**Strain along [100] under uniaxial stress needed for a chosen transverse strain in Li6Hf2O7 (C2/c)**

We look for the strain along [100] under uniaxial stress at which Li6Hf2O7 (C2/c) has a transverse strain of 0.292 %. A deviation of up to 0.060 % is accepted. Each run is a SevenNet-0+D3(BJ) calculation with SevenNet. Only the settings -2.4, -1.2, +1.2 and +2.4 % are available for runs.

Run 1 is at +2.4 % and gives -0.571 %. The last result is too low. The relevant physics is that a crystal that is stretched in one direction usually shrinks across it. +1.2 % lies on the side this suggests. Its result is -0.292 %. A straight line through the last two points hits the target near -1.3 %. Running at -1.2 %, the closest setting, gives 0.304 %. That is close enough to 0.292 %. We stop after three runs.